This entry identifies which of 11 films with (100) faces has an ionisation energy of 6.474 eV, within 0.090 eV. It calculates the ionisation energy for one candidate at a time with PBE in GPAW 26.7.0.

Earlier calculations give the band gap of each candidate, as the following table lists.

```
candidate,crystal structure,film,band gap (eV)
Si3Ge2(100),C2/m,"17.1 Å, H-capped",0.834
ZrHfO4(100),I-4m2,6.0 Å,3.636
InCuSe2(100),Pmn2_1,8.3 Å,0.413
Al10Ga5Sb6As9(100),–,"10 Å, Sb at the surface",0.370
In2Se3(100),Imm2,10.4 Å,1.118
SrBr2(100),Pnma,17.3 Å,4.432
Sc2GeTe2Se2(100),Imm2,8.5 Å,0.557
CaCdF4(100),Pmmn,7.8 Å,3.834
Ga5Sb2As3(100),C2,14.1 Å,0.714
Cd2SnF6(100),I4/mmm,4.0 Å,1.791
ScAlN2(100),C2/m,19.7 Å,1.037
```

Earlier results for films with (100) faces show that those with a larger band gap mostly have a higher ionisation energy. This guides the choice of candidates.

The search starts with SrBr2(100), whose ionisation energy comes out at 6.775 eV. Since the value lies above the target, the search picks CaCdF4(100), whose band gap of 3.834 eV is smaller. It gives 7.048 eV. The result for CaCdF4(100) moves away from the target, against the rule of thumb, so the band gap does not settle the matter alone. Since the value lies above the target, the search picks ZrHfO4(100), whose band gap of 3.636 eV is smaller. It gives 6.449 eV. The crystal therefore fits the target, which ends the search.